At which biaxial strain in the (001) plane does the minimum direct gap of In2SiGeO7 (Cm) reach 4.106 eV, within 0.010 eV? We answer this with HSE06@PBE calculations in GPAW 26.7.0. The atomic positions and cell shapes were relaxed with PBEsol first. The settings you can choose from are 0, +0.8, +1.6 and +2.4 %, and nothing in between can be run.

The first run, at 0 %, gives 4.273 eV. Our first run sat at the end of the range of settings, and its value came out too high. Only settings on one side remain, so we try +0.8 % next, which gives 4.190 eV.

Fitting a straight line through the last two runs gives about +1.61 % for the target. The next run is therefore at +1.6 %, the nearest available setting, and gives 4.105 eV. The result is within the tolerance, and the search is finished after three runs.